This section looks for the share of In replaced by Sc that brings the volume per atom of In2O3 (Pbcn) to 11.639 Å³ within 0.070 Å³. Each run is a MACE-MPA-0 calculation in MACE. The settings we are able to run are 0, 25, 50, 75 and 100 %, and no others.

The first run, at 50 %, gives 12.192 Å³.

Since the value is too high and one run gives no direction, we try 25 % next, which gives 12.500 Å³.

A linear estimate from the last two runs points to about 95 %. We take 100 %, the closest available setting, and get 11.505 Å³.

The target lies between the results at 50 % and 100 %, so we try 75 %, which lies in between. It gives 11.871 Å³.

Between 75 % and 100 % there is no further setting to try, and neither of them lands within the tolerance of the target. Of the two, 100 % comes closest with 11.505 Å³. If we draw a straight line between the results, 11.639 Å³ is reached at about 91 %.